To find a Young's modulus of 609.1 GPa, within 20.0 GPa, among 15 crystals that contain vanadium, we evaluate the candidates one at a time with PBE in the unnamed code.

For each candidate, earlier calculations already provide the volume per atom. The following table summarises these values.

| candidate | structure | volume per atom (Å³) |
|---|---|---|
| VWO4 | Cmmm | 10.807 |
| NbVN2 | Pmm2 | 9.829 |
| Hf2V2WMo | C2/m | 17.246 |
| VN | WC type | 8.599 |
| NbVS4 | Pmma | 27.896 |
| VO2 | fluorite | 8.916 |
| TiVZn6 | P4/mmm | 14.517 |
| HfVSi2 | Pmmm | 15.343 |
| ScNb2VB4 | Amm2 | 11.207 |
| TaV2 | cubic Laves | 15.118 |
| VO2 | I4/mmm | 23.654 |
| V3Bi3N8 | Pm | 16.777 |
| HfTiV2Zn12 | I4/mmm | 14.892 |
| TiVSi2 | Pmmm | 13.794 |
| NbVZnCdO7 | P1 | 14.569 |

For crystals that contain vanadium, earlier results link a larger volume per atom to a lower Young's modulus in most cases, and the search relies on this link. We begin with TiVSi2 and obtain 151.8 GPa. The result falls short of the target. We turn to a crystal with a smaller volume per atom, VN with 8.599 Å³, and obtain 618.7 GPa. This matches the target of 609.1 GPa, and the search stops after two runs.